## Locating the pressure that yields a desired lattice parameter b for HfTi3Se5O3 (Pmm2)

This section locates the pressure at which the calculated lattice parameter b of HfTi3Se5O3 (Pmm2) equals 8.798 Å, within 0.010 Å. All runs use PBEsol in the unnamed plane-wave code. Only the settings 0, 3, 6 and 9 GPa are admissible for the calculations.

A first calculation at 9 GPa returns 8.588 Å.

6 GPa is chosen next because the value is too low and pressure usually shortens the lattice parameters. This run gives 8.652 Å.

A straight line through the last two runs reaches the target at about −0.8 GPa. The nearest available setting, 0 GPa, gives 8.800 Å.

The result is close enough to the target of 8.798 Å, so no further runs are needed.